Crystals of space group R3 selected by their minimum direct gap

We ask which of 13 crystals of space group R3 has a minimum direct gap of 6.5 eV, within 0.2 eV. The minimum direct gap is calculated with HSE06@PBE in GPAW, one candidate at a time. The geometries were taken from an earlier relaxation with PBEsol. We start from the mean atomic mass of the candidates, which is known and listed here.

| candidate | mean atomic mass (u) |
|---|---|
| In3AsO6 | 51.5 |
| MgZn5O6 | 37.3 |
| Al8AsP7 | 31.7 |
| MgCdGeSnO6 | 42.4 |
| Mg2SiGeO6 | 24.5 |
| Ga5InAs6 | 76.1 |
| Ga8AsP7 | 53.1 |
| Al3Ga3WO12 | 35.0 |
| LiPb2BiO6 | 72.6 |
| CsCdAs3O6 | 51.5 |
| SiGe | 50.4 |
| AlGa4InP6 | 50.5 |
| Os4Si3Ge | 114.7 |

The choice of candidates is guided by earlier results for crystals of space group R3, in which a higher mean atomic mass usually came with a smaller minimum direct gap.

For SiGe, the first candidate, the calculated minimum direct gap is 1.0 eV. Since the value is too low, we move to a crystal with a lower mean atomic mass, namely Mg2SiGeO6 at 24.5 u. Its result is 6.6 eV. That crystal meets the target within the tolerance, so the search concludes here, having taken two runs.